This search uses PBEsol in CP2K to calculate the volume per atom of 10 crystals of space group P4/mmm, one at a time, until one comes to 16.5 Å³ within 0.2 Å³. The mean atomic mass of each candidate is already known and is listed below.

\begin{tabular}{lr}
\hline
candidate & mean atomic mass (u) \\
\hline
TiNiSi2 & 40.7 \\
Ba2ZrTaO6 & 64.3 \\
Sr2ScTaO6 & 49.7 \\
K2TaVO6 & 40.6 \\
Hg2Pt & 198.8 \\
K2TaBiO6 & 56.4 \\
SrNb2SnO6 & 48.8 \\
Ba2ZrHfO6 & 64.0 \\
Al2CuPt & 78.1 \\
Sr2TaSnO6 & 57.1 \\
\hline
\end{tabular}

For crystals of space group P4/mmm, earlier data suggest the mean atomic mass and the volume per atom mostly rise together: a higher mean atomic mass usually means a larger volume per atom. This steers the search. The search opens with SrNb2SnO6, and the result is 13.2 Å³. The result is below the target. Moving to a higher mean atomic mass, we try Al2CuPt (78.1 u), which gives 13.8 Å³. Below target. Next is Hg2Pt, chosen for its higher mean atomic mass (198.8 u), and it gives 22.1 Å³. The search ends without a match. Based on the results so far and the rule guiding the search, the wanted crystal should have a mean atomic mass between 78.1 u and 198.8 u, but none of the untried candidates falls in that range. The closest result was Al2CuPt's, at 13.8 Å³. This took three runs in total.